Finding a suitable band gap among crystals that contain sulfur

Which of 8 crystals that contain sulfur has a band gap of 0.720 eV, within 0.050 eV? To answer this, we calculate the band gap with PBE+D3(BJ) in Quantum ESPRESSO, one candidate at a time. These calculations start from structures that had been relaxed with PBEsol, not with the method used for the values themselves.

For each candidate we already know the mean atomic mass, as the following table shows.

```json
[
  {"candidate": "Na3S2O (P3)", "mean atomic mass (u)": 24.8},
  {"candidate": "Cd5Se2S3 (R3m)", "mean atomic mass (u)": 81.6},
  {"candidate": "Mg4TeSeS2 (R3m)", "mean atomic mass (u)": 46.0},
  {"candidate": "Cd2HgSeS2 (P3m1)", "mean atomic mass (u)": 94.8},
  {"candidate": "GaCuSeS (P3m1)", "mean atomic mass (u)": 61.1},
  {"candidate": "Zn4CdS5 (R3m)", "mean atomic mass (u)": 53.4},
  {"candidate": "Be2CdHgS4 (P3m1)", "mean atomic mass (u)": 57.4},
  {"candidate": "Mg5Cd2Hg3TeSeS8 (Pm)", "mean atomic mass (u)": 70.6}
]
```

The choice is guided by earlier results for crystals that contain sulfur. In these, a higher mean atomic mass mostly comes with a smaller band gap. For the first candidate, Zn4CdS5, the band gap is 1.664 eV. Too high. Cd2HgSeS2, with a higher mean atomic mass of 94.8 u, comes next. It yields 0.176 eV. A linear estimate from the two most recent results suggests a mean atomic mass of roughly 79.7 u. The closest candidate left is Cd5Se2S3, at 81.6 u, which yields 0.715 eV. That is close enough to 0.720 eV, and the search ends with this crystal.